The question is which uniaxial strain along z brings the energy above the undeformed crystal of KMgF3 (cubic perovskite) to 3.6 meV/atom, within 0.3 meV/atom. Calculations with PBEsol in the unnamed plane-wave code answer it. The set of possible settings is limited to -3, -2.4, -1.8, -1.2 and -0.6 %.

Starting at -3 % yields 5.5 meV/atom.

The value so far is too high. It is known that the energy rises as the crystal is deformed further. This points to -2.4 %. The run there gave 3.5 meV/atom. This meets the target of 3.6 meV/atom within the tolerance. The search stops after two runs.